At which pressure does BaF2 (fluorite) have a mean nearest-neighbour distance of 2.67 Å? A deviation of up to 0.01 Å is accepted. The search uses PBE+D3(BJ) calculations run in GPAW 26.7.0. Calculations can be performed at 0, 2, 4, 6 and 8 GPa and at no other setting.

A first run at 0 GPa gives 2.70 Å. Status: the value is too high. Known relation: pressure usually brings the atoms closer together. Next setting: 2 GPa. Result: 2.67 Å. This value is within the tolerance around the target of 2.67 Å. The search is complete after two runs.